# Looking through films that contain gallium for the right band gap

We had 15 films that contain gallium and wanted one with a band gap of 0.77 eV, give or take 0.07 eV. Each candidate took its own PBE calculation in the unnamed plane-wave code, one after the other. The table below gave the mean nearest-neighbour distance for every candidate, taken from earlier calculations.

| candidate | crystal structure | film | mean nearest-neighbour distance (Å) |
|---|---|---|---|
| Ga2SbP(110) | – | 9 Å, P at the surface | 2.4726 |
| GaInAsN(11-20) | R3m | 3.8 Å | 2.0632 |
| Mn2AlGa(110) | Pmmm | 10.9 Å | 2.6166 |
| Ga5AsP4(11-20) | R3m | 7.9 Å | 2.3695 |
| GaBP2(11-20) | P3m1 | 8.8 Å | 2.0501 |
| GaIn4Bi3As2(100) | I-4m2 | 9.2 Å | 2.7620 |
| Al4Ga6Sb5As5(11-20) | – | 9 Å, As at the surface | 2.5548 |
| Al2GaNi3(11-20) | – | 8 Å, Ga at the surface | 2.4587 |
| SrZrGa2Ag2(100) | Imm2 | 4.3 Å | 2.7986 |
| Ga2InAs3(010) | Imm2 | 12.5 Å | 2.5036 |
| Sc3GaIn2N6(100) | C2/m | 14.5 Å | 2.1551 |
| AlGaIn2N4(11-20) | P3m1 | 8.4 Å | 1.9543 |
| GaPt(001) | P2_13 | 7.5 Å | 2.5656 |
| AlGaO3(11-20) | R-3 | 9.9 Å | 1.8640 |
| Al4GaAs4P(11-20) | R3m | 8.0 Å | 2.4265 |

Among films that contain gallium, earlier results showed a larger mean nearest-neighbour distance mostly going with a smaller band gap, and that guided which candidate we picked.

We started with Ga2InAs3(010), which gave 0.67 eV.

The value was too low. Next came Al2GaNi3(11-20), a crystal with a smaller mean nearest-neighbour distance (2.4587 Å), and it gave 0.00 eV.

Against the rule, Al2GaNi3(11-20) ended up further from the target, a reminder that mean nearest-neighbour distance was not everything. We carried on. Since the result was below the target, we moved to a smaller mean nearest-neighbour distance and took Sc3GaIn2N6(100) (2.1551 Å), which gave 0.00 eV.

With the result below the target, we chose AlGaO3(11-20), which had a smaller mean nearest-neighbour distance at 1.8640 Å, and got 2.23 eV.

We drew a straight line through the last two points, which hit the target at a mean nearest-neighbour distance of about 2.0546 Å. The closest remaining candidate was GaBP2(11-20) (2.0501 Å), and it came out at 0.63 eV.

To bring the value up, the next pick had a smaller mean nearest-neighbour distance. It was AlGaIn2N4(11-20), whose mean nearest-neighbour distance was 1.9543 Å, and the result was 0.79 eV.

That matched the target of 0.77 eV, and the search ended after six runs.